At which biaxial strain in the (001) plane does the in-plane stress of Ba3Zr2HfO9 (Cmmm) reach -12.968 GPa, within 1.000 GPa? To answer this, we ran PET-OMAD-S calculations in UPET. Runs exist for -3, -1.5, +1.5 and +3 % and for no other settings.

The search begins at -1.5 %, with a result of -5.679 GPa. So far the result is too high. We know that more stretching needs more tensile stress, so the search moves to -3 %. That run gives -12.407 GPa. This is close enough to the target of -12.968 GPa, and the search ends after two runs.